# Finding the pressure that gives NaAlSi (P4/nmm) the wanted entropy at 298 K

I want to know at which pressure the entropy at 298 K of NaAlSi (P4/nmm) comes to 26.95 J/(K·mol of atoms), within 0.20 J/(K·mol of atoms). To find out, I run PET-OMAD-S calculations in UPET 0.3.1. For this question, I am limited to 0, 2, 4 and 6 GPa.

At 0 GPa the calculation gives 28.64 J/(K·mol of atoms).

Since I began at an extreme setting and the value was too high, every remaining candidate lies on one side of it. I therefore move to 2 GPa and obtain 27.08 J/(K·mol of atoms). That is close enough to the target of 26.95 J/(K·mol of atoms), and I stop after two runs.